At what strain along [1-100] under uniaxial stress does MgScPtSi (P6_3mc) arrive at a mean nearest-neighbour distance of 2.5666 Å, give or take 0.0040 Å? The search below answers this with PBEsol calculations in VASP. Runs are available at -4.5, -3, -1.5 and 0 % and at no other settings.

To begin with, a run at -3 % gives 2.6075 Å. It is known that stretching a crystal usually moves its atoms apart. Since the value found so far is too high, the search shifts accordingly to -4.5 %, where the result is 2.5683 Å. That is within the tolerance, so the search ends there, after two runs.